# Screening crystals that contain phosphorus for a target effective hole mass

The workflow calculates the effective hole mass of 8 crystals that contain phosphorus, one at a time. It stops when a result lies within 0.03 mₑ of 0.63 mₑ. The calculations use r2SCAN+rVV10 in VASP. The calculations start from structures that had already been relaxed with r2SCAN+D3(BJ).

The table below gives the known minimum direct gap of each candidate. The values are taken from earlier calculations.

```
candidate,structure,minimum direct gap (eV)
CuSbP2Se6,C2,1.162
GaB3PN3,P3m1,0.768
SbPO4,P2_1/m,4.963
Ge3As2P,C2/m,0.755
Al4B4PN7,Pmm2,1.945
AlB3PN3,P3m1,0.962
NaSbP2Se6,C2,1.585
AuSbP2Se6,C2,1.380
```

For crystals that contain phosphorus, earlier results show a trend. Where the minimum direct gap is larger, the effective hole mass is mostly larger. The choice of candidates follows this trend. The search begins with SbPO4, which gives an effective hole mass of 0.92 mₑ. The result lies above the target. The search moves to a smaller minimum direct gap. The next candidate is Al4B4PN7, with 1.945 eV. It yields 1.09 mₑ. The result for Al4B4PN7 moved away from the target, against the rule of thumb. So the minimum direct gap is not all that counts. The search continues. Since the value is too high, the next crystal needs a smaller minimum direct gap. Ge3As2P has a minimum direct gap of 0.755 eV. Its calculated value is 0.31 mₑ. The last two results define a straight line in minimum direct gap. This line meets the target near 1.243 eV. CuSbP2Se6 is nearest to that, at 1.162 eV, and gives 0.64 mₑ. This crystal meets the tolerance. The search among candidates is complete.